### Mg2Sn (antifluorite): volume per atom against pressure

For Mg2Sn (antifluorite), the volume per atom should be 24.97 Å³, within 0.05 Å³. Which pressure gives this? PBEsol calculations in VASP are used to find out. The choice of setting is limited to 0, 0.5, 1 and 2 GPa.

First run: 0 GPa. Result: 25.53 Å³.

At this point the value is too high. The next setting follows from a known fact: pressure lowers the volume per atom. So we take 1 GPa. This gives 24.98 Å³. This is within the tolerance. The search ends.